Sifting through crystals that contain niobium for a given volume per atom

The search here runs through 11 crystals that contain niobium, looking for a volume per atom of 12.9 Å³ within 0.3 Å³. Each candidate is calculated in turn with MACE-MPA-0, using MACE.

The mean atomic mass of every candidate is already known and is listed below.

| candidate | structure | mean atomic mass (u) |
|---|---|---|
| Hf2TiNbS8 | Cmm2 | 62.9 |
| YScNb2O8 | P2 | 37.3 |
| HfNbGe2O8 | P-4m2 | 45.4 |
| ScNb3 | P2/m | 80.9 |
| K3TaNb2O9 | P4mm | 41.9 |
| Ta2Nb5C7 | C2/m | 65.0 |
| YNbCd2O6 | Cc | 50.3 |
| Nb3Mo4 | C2/m | 94.6 |
| ZrNbSi2 | Pmc2_1 | 60.1 |
| TiTaNbAl9 | Fmm2 | 47.0 |
| Nb3B2 | P4/mbm | 60.1 |

Previous results offer a hint for crystals that contain niobium: where the mean atomic mass is higher, the volume per atom is mostly larger too.

To begin, YNbCd2O6 is calculated. Its volume per atom is 15.4 Å³.

Too high, then. Next is YScNb2O8, whose mean atomic mass of 37.3 u is lower, and it yields 12.7 Å³.

This is the crystal the search was looking for, found after two runs.